# Finding the pressure that gives GaCuSeS (Cc) the minimum direct gap we want

We want the pressure at which the minimum direct gap of GaCuSeS (Cc) reaches 0.79 eV, within 0.02 eV, and we find it with PBEsol calculations in GPAW 26.7.0. The runs are limited to 0, 2, 4 and 8 GPa, and nothing in between.

Running first at 2 GPa, we get 0.52 eV. That lands below the target. To see which way to go, we run a second time at 4 GPa and get 0.62 eV. If we draw a straight line through the last two points, it reaches the target near 7.4 GPa. We run the closest available setting, 8 GPa, and get 0.80 eV. We now hit 0.79 eV within the tolerance, which finishes the search after three runs.